# Target minimum direct gap for MgZnO2 (P-4m2): search over biaxial strain in the (100) plane

Calculations with LDA in CP2K are used to determine the biaxial strain in the (100) plane at which the minimum direct gap of MgZnO2 (P-4m2) equals 1.827 eV, within 0.004 eV. Calculations are available only at the following settings: -1.2, 0, +1.2 and +2.4 %.

A first calculation at +2.4 % gives 1.632 eV.

The first run used the extreme setting at one end of the available range, and its value was already too low. Only settings on one side of it could therefore raise the value, and the next run used +1.2 %, which gave 1.735 eV.

Linear estimation from the last two runs places the target near +0.1 %. The closest available setting, 0 %, gives 1.830 eV.

This lies within the tolerance of the target value, and the search ends here.

The runs described above are given in the table below in chronological order.

\begin{tabular}{lr}
\hline
strain (\%) & minimum direct gap (eV) \\
\hline
2.4 & 1.632 \\
1.2 & 1.735 \\
0 & 1.830 \\
\hline
\end{tabular}